**Searching crystals of four elements for a target minimum direct gap**

Among 9 crystals of four elements, we look for a minimum direct gap of 1.1 eV within 0.1 eV. Candidates are run one after another with optB88-vdW in SIESTA. Before these calculations, the crystal structures were relaxed with rev-vdW-DF2.

Below, every candidate appears with its known mean atomic mass.

```
candidate           mean atomic mass (u)
Ge2Sn2TeSe3 (Pm)                   93.40
ScGa2BN4 (P3m1)                    31.41
W2Mo2Te5Se3 (P3m1)                119.54
AlGa2BN4 (P3m1)                    29.16
ScGe2SbSe5 (P3m1)                  78.54
ZnCdSn2O4 (P4mm)                   59.90
BiAs3Te4Se2 (R3m)                 110.21
MgCdSn2O4 (P4mm)                   54.77
BiSbTe2S (Cm)                     123.60
```

The choice is guided by earlier results for crystals of four elements: where the mean atomic mass is higher, the minimum direct gap is mostly smaller.

1. First up is ScGe2SbSe5: 0.8 eV.
2. Too low. Moving to a lower mean atomic mass, we try MgCdSn2O4 (54.77 u) and get 1.1 eV.

That matches the target of 1.1 eV, and the search among crystals stops here.